## Search over pressure for a given lattice parameter c of OsTcO6 (P4/mmm)

The aim of this series of runs is to find the pressure at which the lattice parameter c of OsTcO6 (P4/mmm) reaches 3.709 Å, within 0.004 Å. Each run is a PBEsol calculation in VASP 6.6.1. Calculations in this data set can be run only at 0, 4, 8 and 16 GPa, and no intermediate settings are available.

The search begins at 0 GPa, where the result is 3.729 Å. The value so far was too high, and since pressure usually shortens the lattice parameters, the search moved to 4 GPa, which gave 3.709 Å. That result lies close enough to the target of 3.709 Å, and no further runs were needed.